To establish the pressure at which the volume per atom of FeSi (P2_13) equaled 9.7 Å³ to within 0.1 Å³, a series of r2SCAN calculations was run in the unnamed plane-wave code. Only the settings 0, 1.8, 4.2, 9, 18, 30 and 45 GPa were available for the calculations.

The starting point was 0 GPa, with a result of 10.9 Å³. The result was too high, so the next setting was taken on the side indicated by the relation that pressure lowers the volume per atom. 4.2 GPa was then calculated, giving 10.7 Å³. A linear estimate based on the last two runs gave about 25.2 GPa, and the next calculation was made at the nearest setting, 30 GPa. It gave 9.8 Å³. The result was accordingly accepted as matching the target of 9.7 Å³, and the search was stopped.

The following table records every run described above, in chronological order.

| pressure (GPa) | volume per atom (Å³) |
|---|---|
| 0 | 10.9 |
| 4.2 | 10.7 |
| 30 | 9.8 |